### Selecting from crystals that contain cobalt by longitudinal speed of sound

Out of 11 crystals that contain cobalt, one with a longitudinal speed of sound of 5.040 km/s is sought, within 0.040 km/s. Each candidate is calculated in turn with EAM in LAMMPS 22 Jul 2025.

The mean nearest-neighbour distance of each candidate is known from earlier calculations:

| candidate | mean nearest-neighbour distance (Å) |
|---|---|
| CoNi2Cu (P2/m) | 2.5046 |
| Co2NiPt (Pmmm) | 2.4997 |
| Fe8Co7Pd (P4/mmm) | 2.4619 |
| Co2NiPd (Pmmm) | 2.5208 |
| AlFe2Co3 (P-3m1) | 2.4346 |
| Fe6CoNi2Pd2Pt (Cm) | 2.5389 |
| Co5Pd (P-3m1) | 2.5066 |
| Fe2CoNi2 (Imm2) | 2.4985 |
| CoNi2PdPt (Pm) | 2.5545 |
| Co6NiPt (P-6m2) | 2.5013 |
| Co5Ni2Pt3 (P4/mmm) | 2.5421 |

In crystals that contain cobalt, as earlier results show, the longitudinal speed of sound mostly falls as the mean nearest-neighbour distance rises: a larger mean nearest-neighbour distance goes with a lower longitudinal speed of sound. This guides the search. The first candidate is Fe8Co7Pd. Its longitudinal speed of sound comes out as 5.574 km/s. The value lies above the target, so the next candidate needs a larger mean nearest-neighbour distance. Co6NiPt, with 2.5013 Å, gives 5.059 km/s. The result meets the target value 5.040 km/s. This crystal is the one sought, found after two runs.